**Finding the biaxial strain in the (0001) plane that gives NiTe (NiAs type) a chosen minimum optical phonon frequency**

Our task is to find the biaxial strain in the (0001) plane that brings the minimum optical phonon frequency of NiTe (NiAs type) to 89 cm⁻¹, within 1 cm⁻¹. Each trial is a calculation with r2SCAN, run in the unnamed plane-wave code. Only a fixed set of settings can be run: -0.5, 0, +0.5 and +1 %.

A first calculation at 0 % gives 94 cm⁻¹.

We are above the target so far. To learn which way to go, we calculate at +1 % as well, which gives 83 cm⁻¹.

A linear estimate from the last two runs puts the target at about +0.45 %. The closest setting we can use is +0.5 %, and it gives 89 cm⁻¹.

This is within the tolerance of the target, so the search ends after three runs.